Which strain along [100] under uniaxial stress gives GeSnSe2 (Pmc2_1) the uniaxial stress we want?

The task is to find the strain along [100] under uniaxial stress at which GeSnSe2 (Pmc2_1) has a uniaxial stress of 0.5 GPa, within 0.1 GPa. I use rev-vdW-DF2 in VASP 6.6.1 for the calculations. Runs are available at -2, -1, +1 and +2 % and at no other setting.

I start at -1 % and get -0.4 GPa.

The current result is too low. I use the fact that more stretching needs more tensile stress to choose the side, and run +1 %. The result is 0.5 GPa. Close enough: the search finishes here, after two runs in total.